At what biaxial strain in the (001) plane does the in-plane stress of Y3In5N8 (Cmm2) come to -10.0 GPa? A result within 0.9 GPa is accepted, and each run is made with LDA in Quantum ESPRESSO. Calculations can be carried out at the following settings only: -2.4, -1.2, +1.2 and +2.4 %.

A first run is made at -1.2 %, and a value of -4.7 GPa is obtained.

The next setting is fixed by the observation that more stretching needs more tensile stress. As the present value is too high, the run is made at -2.4 %. It gives -9.6 GPa. The required value, -10.0 GPa, is reproduced within the tolerance, and the search is concluded.